Which of 15 crystals with the cubic perovskite structure has an elastic constant C11 of 257 GPa, within 10 GPa? Calculations with r2SCAN in VASP answer this, one candidate at a time. The volume per atom of each candidate is already known from earlier calculations and is listed in the following table.

| candidate | volume per atom (Å³) |
|---|---|
| LaGaO3 | 11.70 |
| SrPbO3 | 15.22 |
| CsGeCl3 | 29.21 |
| YAlO3 | 9.97 |
| CsCaF3 | 18.49 |
| BaGeO3 | 12.05 |
| TlBiO3 | 15.45 |
| SrZrO3 | 14.30 |
| CsPbBr3 | 41.44 |
| SrSnO3 | 13.42 |
| RbCaF3 | 17.74 |
| SnSiO3 | 9.95 |
| NbPbO3 | 13.37 |
| BaZrO3 | 14.96 |
| RbMgF3 | 13.29 |

Earlier results for crystals with the cubic perovskite structure show that those with a larger volume per atom mostly have a lower elastic constant C11. This guides the choice among the candidates.

The search starts with SnSiO3, and the result is 313 GPa. To bring the result down, a crystal with a larger volume per atom is chosen, namely SrZrO3 at 14.30 Å³, and it yields 344 GPa. That SrZrO3 moves the result away from the target runs against the rule of thumb and indicates that more than the volume per atom is involved. The search continues from here. As the last result is too high, we move to CsCaF3, whose volume per atom is larger at 18.49 Å³, and obtain 114 GPa. Taking the last two results as lying on a straight line, one expects the target near a volume per atom of 15.88 Å³. We therefore calculate TlBiO3, whose volume per atom of 15.45 Å³ is the closest left, and obtain 233 GPa. The last two results, read as a straight line, place the target at a volume per atom of about 14.84 Å³. This points to BaZrO3, the nearest of the remaining candidates at 14.96 Å³, which gives 319 GPa. This is too high, so a crystal with a larger volume per atom comes next: SrPbO3, whose volume per atom is 15.22 Å³. It gives 254 GPa. That agrees with 257 GPa within the tolerance, so this crystal is the one we were looking for.